Among 13 crystals that contain zirconium, a crystal with a mean nearest-neighbour distance of 1.9826 Å, within 0.0300 Å, is sought. Each mean nearest-neighbour distance comes from a PBEsol calculation in VASP 6.6.1, done one candidate after another. The mean atomic mass of each candidate is already known and is listed below.

| candidate | structure | mean atomic mass (u) |
|---|---|---|
| ZrAl6W | P4/mmm | 55 |
| Ca3ZrTi2O9 | P4/mmm | 30 |
| ZrHfC2 | P-6m2 | 73 |
| ZrHf2V2S10 | R3m | 58 |
| ZrHfTi2S8 | Pm | 52 |
| ZrHfSi2O8 | Imm2 | 38 |
| ZrSiSn2O8 | Cmm2 | 40 |
| ZrTiNb2O8 | I4/mmm | 38 |
| BaZrSn2O7 | Imma | 53 |
| ZrRuO4 | I4_1md | 43 |
| Zr2TaVSi4 | Pmm2 | 66 |
| ZrTi3Si4 | Pmc2_1 | 43 |
| Zr2Ni | I4/mcm | 80 |

Guiding the choice here is a trend from earlier results for crystals that contain zirconium, in which a higher mean atomic mass mostly comes with a larger mean nearest-neighbour distance.

ZrHfSi2O8 is the first candidate. Its mean nearest-neighbour distance is 1.8071 Å. Too low. Next comes ZrRuO4, whose mean atomic mass is higher at 43 u, and it gives 1.9823 Å. The search is complete, since this crystal's result is within the tolerance.